GaAl3N4 (P3m1): biaxial strain in the (0001) plane required for a given volume per atom

We look for the biaxial strain in the (0001) plane at which GaAl3N4 (P3m1) has a volume per atom of 10.85 Å³, within 0.01 Å³. The runs use PBE in GPAW. Only the following settings are available for calculation: -1.5, -1, -0.5 and 0 %.

A first calculation at 0 % returns 11.09 Å³.

The current result is too high. It is known that stretching a crystal usually gives it more volume. The search therefore moves to -1 %, which yields 10.92 Å³.

Fitting a straight line to the last two runs gives roughly -1.41 %. The closest setting is -1.5 %, where the value is 10.84 Å³.

The result lies within the tolerance, and the search stops here, after three runs.